Search over share of Hg replaced by Cd for a target band gap in MgHg2Te3 (I-4m2)

At what share of Hg replaced by Cd does the band gap of MgHg2Te3 (I-4m2) come to 0.52 eV, within 0.07 eV? To answer this, we carried out LAK calculations with VASP. All structures were taken from an earlier relaxation with r2SCAN. The setting can take only the values 0, 25, 50, 75 and 100 %, and no other values were available for the calculations.

The search begins at 100 %, with a result of 1.89 eV. Because the first run was made at an extreme setting and its value came out too high, the search can move in one direction only. With 75 %, the result is 1.46 eV. A straight line through the last two runs reaches the target at about 20 %. The nearest available setting is 25 %, which gives 0.81 eV. The linear estimate based on the last two runs is about 3 %. At 0 %, the nearest setting available, the result is 0.52 eV. The run at 0 % gives 0.52 eV, which is close enough to 0.52 eV. This took four runs in all.